The volume per atom of Mg3AsP (Pmm2) depends on the biaxial strain in the (001) plane. The setting at which it reaches 24.3 Å³, within 0.1 Å³, is located here by calculations with PET-OMat-S in UPET 0.3.1. Only the settings 0, +1, +2 and +3 % are accessible to calculation.

The first run, at +1 %, gives 23.6 Å³. The value obtained so far is too low. Since stretching a crystal usually gives it more volume, the next run is made at +2 %, which gives 24.0 Å³. A linear estimate from the last two results places the target near +2.8 %. The run is therefore made at +3 %, the closest setting available, and yields 24.3 Å³. This result agrees with the target of 24.3 Å³ within the tolerance, and the search ends after three runs.